The task is to pick out, from 9 crystals of space group R3m that contain nitrogen, one that has a Fermi velocity of 5.09 ×10⁵ m/s within 0.05 ×10⁵ m/s. We calculate the Fermi velocity for a single candidate at a time with LDA, run in FLEUR. Before these calculations, the crystal structures had already been relaxed with a different method, PBE. The table below gives the mean atomic mass of each candidate, a value we already know before the search begins.

```
candidate,mean atomic mass (u)
CaZrPN,44.07
TaNbCN,74.97
HfMoCN,75.11
CaHfPN,65.89
LiMoN2,32.73
CaTiPN,33.23
TiMoCN,42.46
ZrMoCN,53.30
NbWCN,75.69
```

We can let earlier results guide the search. Among crystals of space group R3m that contain nitrogen, those with a higher mean atomic mass have mostly also shown a higher Fermi velocity.

1. We begin with TaNbCN, whose Fermi velocity comes out as 7.63 ×10⁵ m/s.
2. To bring the value down toward the target, we pick a crystal with a lower mean atomic mass, namely CaTiPN with 33.23 u. It yields 5.01 ×10⁵ m/s.
3. The result is too low. Following our rule, we turn to CaZrPN, which has a higher mean atomic mass of 44.07 u, and obtain 5.42 ×10⁵ m/s.
4. The result is too high. Following our rule, we turn to TiMoCN, which has a lower mean atomic mass of 42.46 u, and obtain 5.13 ×10⁵ m/s.

With this result we have found the crystal we were after, and no further calculations are needed. In total, the search for 5.09 ×10⁵ m/s took four runs.